The aim is to find the share of Sb replaced by As at which SiSb2O7 (P6_3/m) has a mean nearest-neighbour distance of 1.7270 Å, to within 0.0040 Å. Calculations use SevenNet-0 in SevenNet 0.13.0. The available settings are 0, 25, 50, 75 and 100 %. No other settings can be run.

The search begins at 75 %, which gives 1.7402 Å.

The value is too high, and the direction is not yet known. A run at 25 % gives 1.7969 Å.

The direction was wrong. At 100 %, on the other side, the result is 1.7184 Å.

The results for 75 % and 100 % lie on either side of 1.7270 Å. The two settings are neighbours, and both results miss the tolerance. 100 % is the closest, with 1.7184 Å. A straight line between the results reaches the target at roughly 90 %.